Among 16 films that contain oxygen, a crystal is sought whose electron affinity is 3.47 eV, within 0.10 eV. Each candidate is calculated in turn with HSE06, using VASP. The crystal structures had been relaxed beforehand with a different method, PBEsol.

From earlier calculations, the candidates have the following values of band gap.

| candidate | crystal structure | film | band gap (eV) |
|---|---|---|---|
| Mg3ZnO4(11-20) | R-3m | 4.5 Å | 2.084 |
| AlInSi2O7(001) | – | 9 Å, In at the surface | 3.532 |
| MgZnO2(100) | Pmmn | 4.5 Å | 1.101 |
| NaAlO2(11-20) | R-3m | 8.6 Å | 4.520 |
| LaTaSi2O8(100) | I-4m2 | 3.4 Å | 3.275 |
| ZrGeO4(001) | I4_1/a | 10.5 Å | 5.694 |
| TeO2(001) | P4_12_12 | 9.3 Å | 3.651 |
| HfO2(001) | rutile | 9.6 Å | 5.420 |
| LiNbO3(11-20) | R3c | 10.3 Å | 4.491 |
| ScZnAlO4(11-20) | R3m | 8.0 Å | 4.765 |
| Cu2O(111) | Pn-3m | 9.8 Å | 1.927 |
| AgIO4(100) | I-42m | 5.2 Å | 2.422 |
| MgSnO3(11-20) | R-3 | 10.6 Å | 2.871 |
| ScInO3(100) | C2/m | 11.5 Å | 3.613 |
| NaTaO3(001) | Pnma | 8.2 Å | 3.818 |
| TiZnO3(10-11) | R-3 | 8.4 Å | 4.445 |

The choice is guided by earlier results for films that contain oxygen: in these, a larger band gap mostly accompanies a smaller electron affinity.

First, ScZnAlO4(11-20) is calculated, giving 2.23 eV.

The value lies below the target. The next candidate has a smaller band gap: LaTaSi2O8(100), at 3.275 eV, which gives 4.46 eV.

A straight line through the last two results puts the target at a band gap of about 3.936 eV. Of the candidates left, NaTaO3(001) comes nearest (3.818 eV), and it gives 3.48 eV.

With the target at 3.47 eV, this result is close enough, and the search concludes with this crystal.